### Finding the biaxial strain in the (0001) plane that gives Nb2SiN3 (P-3m1) a specified volume per atom

This problem asks for the biaxial strain in the (0001) plane that brings the volume per atom of Nb2SiN3 (P-3m1) to 9.288 Å³, within 0.030 Å³. Each run is a PBE calculation in VASP. The settings for which runs can be made are limited to -3.6, -2.4, -1.2 and 0 %. Values between or beyond these cannot be calculated.

The search begins at 0 %, where the result is 9.816 Å³. With the value too high, the choice of the next setting follows from physics: stretching a crystal usually gives it more volume. The run at −1.2 % gives 9.640 Å³. Drawing a straight line through the last two points puts the target near −3.6 %. The next run is therefore made at −3.6 %, the nearest available setting, and gives 9.277 Å³. This is within the tolerance, and the search ends here.